Suppose we need MgTiGeO5 (Amm2) with a mean nearest-neighbour distance of 1.9566 Å, within 0.0030 Å. Which biaxial strain in the (100) plane achieves this? Calculations with PET-OMat-S in UPET will tell. Calculations are available only at the following settings: 0, +1.5, +3 and +4.5 %.

Starting at 0 %, the calculation yields 1.8988 Å. Recall that stretching a crystal usually moves its atoms apart. The value so far being too low, the next run takes +3 %, and the result is 1.9389 Å.

Fitting a straight line to the last two results puts the target at roughly +4.3 %. Running at +4.5 %, the nearest setting, gives 1.9567 Å. We have reached the target of 1.9566 Å within the tolerance, so we stop.